### Selecting from crystals of space group C2/m on the basis of bulk modulus

This study searches 10 crystals of space group C2/m for a bulk modulus of 56.6 GPa within 5.0 GPa. Each candidate is evaluated in turn with PBEsol as implemented in VASP. The candidates are listed below together with their volume per atom, as obtained in earlier calculations.

```
candidate  volume per atom (Å³)
Y2C3N6                   12.468
AlIn4N5                  11.759
Zr4CN3                   12.053
Na2ZnSnO4                11.481
Na2AlCoO4                 9.371
WAs2                     16.735
K2LaAlTe4                33.920
Pb2SeS                   27.030
Lu2ScAlO6                11.027
Y2InCu3O6                14.668
```

Previous results for crystals of space group C2/m reveal an inverse correlation: those with a larger volume per atom mostly exhibit a lower bulk modulus. This informs the order of evaluation.

For the first candidate, Zr4CN3, the calculated bulk modulus is 262.4 GPa.

The result is above the target, so K2LaAlTe4, with a larger volume per atom of 33.920 Å³, is calculated next and gives 29.0 GPa.

The result is below the target, so WAs2, with a smaller volume per atom of 16.735 Å³, is calculated next and gives 164.7 GPa.

With the value too high, a larger volume per atom is sought, and Pb2SeS (27.030 Å³) is selected. It returns 56.7 GPa.

Agreement with 56.6 GPa is achieved within the tolerance, identifying this crystal as the one sought.